Target: a mean nearest-neighbour distance of 2.556 Å ± 0.001 Å for Cu2HgSiTe4 (I-42m). Parameter varied: biaxial strain in the (001) plane. Method: PBEsol, VASP. The protocol allows calculations at -3.6, -2.4, -1.2 and 0 % and at no intermediate or further settings.

First setting: 0 %. Result: 2.580 Å. At this stage the result is too high, and stretching a crystal usually moves its atoms apart. Setting −2.4 % is therefore run next. It gives 2.563 Å. Estimate (straight line through the last two runs): about −3.4 %. Next run at −3.6 %, nearest available. Result: 2.556 Å. With this result inside the tolerance, the search is concluded.